For YCuO2 (R-3m), the lattice parameter a should be 3.6271 Å, within 0.0090 Å. Which share of Y replaced by Bi gives this? HSE06 calculations in VASP are used to find out. Runs are possible only at 0, 33.3, 66.7 and 100 %.

We begin at 0 % and get 3.5217 Å.

The first value was too low, and it came from an end setting. Only one direction is open. The next run uses 66.7 % and gives 3.6278 Å.

The result is close enough to 3.6271 Å. The search ends after two runs.